The density of FeB4 (Pnnm) should come to 4.80 g/cm³, within 0.01 g/cm³. I searched for the biaxial strain in the (100) plane that does this, using LDA in Quantum ESPRESSO 7.5. The calculations can only be done at -2.4, -1.6, -0.8 and 0 %, so those are the values to pick from.

The first run, at 0 %, gave 4.78 g/cm³. We are too low at this point. It is known that stretching a crystal usually lowers its density. That points to -1.6 %, which gives 4.87 g/cm³. The runs at -1.6 % and 0 % bracket the target. Next was -0.8 %, in between. That gave 4.83 g/cm³. Neither -0.8 % nor 0 % is within the tolerance, though 4.80 g/cm³ lies between their results. They are neighbours, so nothing is left to try. The nearer one is 0 %, at 4.78 g/cm³. A linear estimate gives about -0.32 %.